# Screening crystals of space group Pm-3m by transverse speed of sound

We screen 9 crystals of space group Pm-3m for a transverse speed of sound of 4.347 km/s, with a tolerance of 0.100 km/s. Each calculation uses MACE-MPA-0 in MACE and treats a single candidate.

Known values of the mean nearest-neighbour distance, from earlier calculations, are listed for each candidate in the table.

```
candidate	mean nearest-neighbour distance (Å)
Cd4SeS3	2.784
Nb15Sn	2.849
Sc3InN	2.423
Sc3GaN	2.372
Sc3AlN	2.387
TaO	2.125
Sb	3.106
ZrTi3N4	2.183
Ca3PN	2.567
```

The choice of candidates follows a trend in earlier results for crystals of space group Pm-3m. There, a larger mean nearest-neighbour distance mostly comes with a lower transverse speed of sound. We start with ZrTi3N4, which gives 4.796 km/s. The value lies above the target, so we move to a larger mean nearest-neighbour distance. Sc3GaN has 2.372 Å and gives 4.554 km/s. By a linear estimate, the target corresponds to a mean nearest-neighbour distance of about 2.534 Å. Ca3PN, at 2.567 Å, is the nearest remaining choice. It yields 4.316 km/s. The target, 4.347 km/s, is thus met by this crystal. In total the search took three runs.